The goal is a density of 5.435 g/cm³ for TiN (rock salt), within 0.010 g/cm³. We vary the biaxial strain in the (110) plane and calculate with PET-OMat-S in UPET. Calculations are available only at -1.5, -0.75, 0, +0.75 and +1.5 %.

The search begins at +0.75 %, with a result of 5.290 g/cm³. Because stretching a crystal usually lowers its density, a result that is too low points to −0.75 %. That setting gives 5.388 g/cm³.

The last two runs suggest, by a straight line, about −1.47 %. The closest setting we can use is −1.5 %. It yields 5.439 g/cm³. The result lies within the tolerance. The search ends after three runs.